At which pressure does the band gap of SiGeP2 (P3m1) reach 1.246 eV, within 0.010 eV? This is answered here by calculations with HSE06 in the unnamed plane-wave code. All structures were first relaxed with rVV10. Only then were the listed properties calculated, with a different method. For this question, results exist at 0, 0.5, 1 and 2 GPa only.

A first calculation at 1 GPa yields 1.366 eV. The value is above the target. One run alone does not show the direction, so we try 2 GPa next and obtain 1.239 eV. This meets the target within the tolerance, and the search stops after two runs.